At what share of O replaced by Cl does the maximum gap near the Fermi level of TiO2 (I4/mmm) reach 1.383 eV, within 0.005 eV? Calculations with LDA in VASP 6.6.1 answer this. The choice of setting is limited to 0, 4.17, 6.25 and 12.5 %.

First run: 1.371 eV at 6.25 %.
The result is too low. With only one point, the direction is unknown. A second run at 4.17 % gives 1.383 eV.
That is within the allowed distance from 1.383 eV. The search is complete.